### Finding a wanted transverse speed of sound among crystals of two elements

The task is to find which of 12 crystals of two elements has a transverse speed of sound of 3.4 km/s, within 0.1 km/s. The transverse speed of sound is calculated for one candidate at a time, with PET-OMAD-S in UPET.

Each candidate's mean atomic mass is given in the following table.

| candidate | structure | mean atomic mass (u) |
|---|---|---|
| SiGe | zinc blende | 50.4 |
| Si11Ge | Pmm2 | 31.8 |
| NaAg2 | cubic Laves | 79.6 |
| V2Sn | I4/mmm | 73.5 |
| WS3 | ReO3 type | 70.0 |
| Ga2Pd | antifluorite | 82.0 |
| SnSb | rock salt | 120.2 |
| Li7Pb2 | Cmmm | 51.4 |
| ZrIr3 | Cu3Au type | 167.0 |
| GaPd | P2_13 | 88.1 |
| BeH2 | P3_121 | 3.7 |
| CO2 | P4_32_12 | 14.7 |

Earlier results cover crystals of two elements. In them, a lower transverse speed of sound usually accompanies a higher mean atomic mass. That trend guides which candidate comes next.

A first calculation for GaPd gives 2.2 km/s.

The value falls short. A lower mean atomic mass should help. Li7Pb2 has 51.4 u and gives 2.0 km/s.

The value for Li7Pb2 lies further off than before. Other things besides the mean atomic mass matter. The search proceeds. Being too low, the result leads to CO2, a candidate with a lower mean atomic mass of 14.7 u. Its calculation gives 6.6 km/s.

The last two results define a straight line. It reaches the target at a mean atomic mass of roughly 40.2 u. Si11Ge, at 31.8 u, is the nearest remaining crystal. It yields 4.4 km/s.

A straight line through the last two results puts the target at a mean atomic mass of about 39.6 u. Of the remaining candidates, SiGe comes nearest, at 50.4 u. It gives 3.4 km/s.

That is the crystal looked for. No further candidates are needed.